# Determination of the biaxial strain in the (100) plane at which ZrHfTi2O8 (C222) attains a given mean nearest-neighbour distance

At what biaxial strain in the (100) plane does the mean nearest-neighbour distance of ZrHfTi2O8 (C222) come to 1.9792 Å? A result within 0.0010 Å is accepted, and each run is made with r2SCAN in VASP. Only a limited set of settings is available for the calculations, namely -2, -1, 0, +1 and +2 %.

The first run, at +2 %, gives 1.9953 Å. It is known that stretching a crystal usually moves its atoms apart. With the current value too high, the setting is therefore moved to 0 %, and 1.9846 Å is obtained.

A straight-line estimate from the last two runs gives approximately -1.0 %. The nearest possible setting, -1 %, is taken, and a value of 1.9791 Å results. The target of 1.9792 Å is thus met within the tolerance, and the search is complete after three runs.

The runs are collected in the following table, in the order in which they were made.

```
strain (%)	mean nearest-neighbour distance (Å)
2	1.9953
0	1.9846
-1	1.9791
```